Suppose we need a band gap of 4.13 eV, within 0.20 eV, and have 14 crystals that contain fluorine to choose from. Using r2SCAN+SOC in the unnamed code, we calculate the band gap of one candidate after another. From earlier calculations we already know the volume per atom for each candidate:

| candidate | structure | volume per atom (Å³) |
|---|---|---|
| TiSF2 | P4/mmm | 17.49 |
| HfSF2 | P4/mmm | 20.63 |
| PbF2 | fluorite | 17.27 |
| PbF2 | Pnma | 16.02 |
| SbF3 | Fm-3m | 11.13 |
| Cs2PtClF5 | I4mm | 22.09 |
| ZrSF2 | P4/mmm | 21.25 |
| CaPbF4 | P4/mmm | 15.30 |
| SrCuTeF | P4/nmm | 20.68 |
| BiF3 | Fm-3m | 11.66 |
| Cs2PtF6 | Fm-3m | 20.50 |
| LaF3 | Fm-3m | 12.31 |
| CaF2 | fluorite | 13.41 |
| Cs2PtCl3F3 | Fmm2 | 26.26 |

For crystals that contain fluorine, earlier results suggest that the band gap is mostly smaller when the volume per atom is larger. We let this guide the search.

1. Starting with Cs2PtF6, we get a band gap of 3.05 eV.
2. Too low. We pick a crystal with a smaller volume per atom, TiSF2 (17.49 Å³), and get 0.29 eV.
3. This is a step in the wrong direction: TiSF2 breaks the rule of thumb. More than volume per atom matters here, and we keep looking. Since the value is too low, the next candidate has a smaller volume per atom: SbF3 with 11.13 Å³, giving 3.99 eV.

That is close enough to the target of 4.13 eV, so this crystal is the answer.